For CO2 (Cmce) we seek the pressure that brings its band gap to 9.39 eV, allowing a tolerance of 0.01 eV. The calculations are run with HISS in the unnamed code. It should be borne in mind that the atomic positions and cell shapes come from a prior relaxation with HSE06+D3. The settings at which a run can be made are 0, 0.5, 1 and 2 GPa, and none besides.

The opening run is made at 0 GPa, and it returns 9.33 eV. With the first run made at a limit of the range and its value too low, settings on only one side are left for consideration. 1 GPa is selected next. The result is 9.43 eV.

A straight line through the last two runs reaches the target at about 0.60 GPa. The nearest available setting is 0.5 GPa, which gives 9.38 eV. That result is close enough to the target of 9.39 eV, and the search ends after three runs.